Using FLEUR with LDA (VWN), the density of states near the Fermi level is calculated for one of 10 crystals of space group Pm-3m after another, until one comes within 0.020 states/eV per atom of 0.576 states/eV per atom. The structures used here come from an earlier relaxation with r2SCAN. Below is the mean atomic mass of each candidate, known beforehand.

| candidate | mean atomic mass (u) |
|---|---|
| Mg3CuO4 | 25 |
| Sb | 122 |
| Hf4BC3 | 95 |
| Sc3ZrN4 | 35 |
| ZrHf3N4 | 85 |
| Bi | 209 |
| ZrNb3N4 | 53 |
| Sn | 119 |
| Hf4CN3 | 96 |
| ZrTi3N4 | 36 |

As a guide, earlier results show that crystals of space group Pm-3m with a higher mean atomic mass mostly have a higher density of states near the Fermi level. First up is Sc3ZrN4, with a result of 0.146 states/eV per atom. Since the result is below the target, a crystal with a higher mean atomic mass comes next. Bi, at 209 u, gives 0.559 states/eV per atom. The result falls within the tolerance, so this crystal is the answer and no more candidates need checking.